# A target mean nearest-neighbour distance among crystals that contain aluminium

Among 11 crystals that contain aluminium, we look for one whose mean nearest-neighbour distance is 2.3287 Å, allowing 0.0200 Å. Each candidate's mean nearest-neighbour distance is calculated in turn using PET-OMat-S+D3(BJ) in UPET 0.3.1.

What we know beforehand is the mean atomic mass of every candidate, listed here:

| candidate | structure | mean atomic mass (u) |
|---|---|---|
| GaAlP2 | I-42d | 39.66 |
| AlCuTe2 | I-42d | 86.43 |
| YAlGa2N4 | I-4 | 38.92 |
| AlIn3As2P2 | Pm | 72.90 |
| Al3Ga5S8 | P3m1 | 42.88 |
| Sc3Al2N5 | Immm | 25.89 |
| Al2SiO5 | P-1 | 20.26 |
| Al3Sb3As5P | P3m1 | 70.98 |
| AlGa2N3 | P3m1 | 34.74 |
| Y3AlN4 | R-3m | 43.72 |
| AlInP2 | Pmc2_1 | 50.94 |

Among crystals that contain aluminium, a higher mean atomic mass has mostly gone together with a larger mean nearest-neighbour distance in earlier results. This trend, which we apply only within crystals that contain aluminium, guides our choice.

We start with Al2SiO5 and obtain a mean nearest-neighbour distance of 1.7264 Å. The result is too low, so we pick Al3Sb3As5P, which has a higher mean atomic mass of 70.98 u. Its calculation gives 2.5246 Å. Drawing a straight line through the last two results, we expect the target near a mean atomic mass of 58.53 u. The closest remaining candidate is AlInP2 (50.94 u), which yields 2.4035 Å. On a straight line through the last two points, the target corresponds to a mean atomic mass of about 38.56 u. We therefore take YAlGa2N4, whose mean atomic mass of 38.92 u is the closest left, and obtain 1.9700 Å. Taking the last two results as points on a straight line places the target at a mean atomic mass near 48.87 u. With 43.72 u, Y3AlN4 is the nearest remaining candidate. It gives 2.3196 Å. The search is thus finished after five runs, since this crystal is the one we set out to find.